At which pressure does the lattice parameter c of BeTe (NiAs type) come to 5.626 Å, within 0.020 Å? Calculations with SCAN, run in VASP 6.6.1, are used to find out. Results can only be obtained for 0, 5, 10 and 20 GPa.

The first run, at 0 GPa, gives 5.972 Å.

At this stage the result is too high. It is known that pressure usually shortens the lattice parameters, so the search moved to 10 GPa, which gave 5.758 Å.

The last two runs, joined by a straight line, reach the target at approximately 16.2 GPa. The next run is therefore at 20 GPa, which gives 5.633 Å.

The result is within the tolerance, and no further runs are needed.